Locating a target band gap within a set of crystals that contain aluminium

We sought which of 11 crystals that contain aluminium has a band gap of 4.2 eV, within 0.2 eV, calculating the band gap one candidate at a time with r2SCAN in VASP 6.6.1.

For each candidate, the table below gives the formation energy obtained in earlier calculations.

```
candidate           formation energy (eV/atom)
AlIn4As5 (R3m)                         -0.4204
TaAlCoCu (Pmm2)                         0.0026
Hf2Al2O7 (C2/m)                        -3.4034
Y3Al3Ga2N8 (P3m1)                      -1.2440
YAlO3 (Pnma)                           -3.7042
YAlN2 (P3m1)                           -1.4591
Ti3Al4 (I4/mmm)                        -0.2350
Sc2AlGaAs4 (Amm2)                      -0.7413
La2MnAlSe6 (Fm-3m)                     -1.3095
Al6CuRh (P-6m2)                        -0.3058
Al3W2 (I4/mmm)                          0.0660
```

For crystals that contain aluminium, earlier results indicate that the band gap is mostly smaller where the formation energy is higher. We use this to guide the choice.

The first candidate is Ti3Al4, with a calculated band gap of 0.0 eV. Since the result falls short of the target, we moved to a lower formation energy and calculated Hf2Al2O7 (-3.4034 eV/atom), obtaining 4.2 eV. This crystal is therefore the one that was looked for, and the search ends after two runs.